Finding the pressure that gives AlN (wurtzite) a target band gap

This workflow searches for the pressure that brings the band gap of AlN (wurtzite) to 4.676 eV (tolerance 0.030 eV). Each run is a PBEsol calculation in VASP. The workflow supports runs at the following settings only: 0, 5, 10, 15 and 20 GPa.

Starting at 0 GPa gives a value of 4.112 eV. With the first run at the limit of the range giving too low a value, the remaining settings all lie on one side of it. Of these, 10 GPa is taken next. The result is 4.489 eV.

A linear estimate from the last two results puts the target at roughly 15.0 GPa, so the next run is at 15 GPa. It gives 4.655 eV. This lies within the tolerance, so the search ends.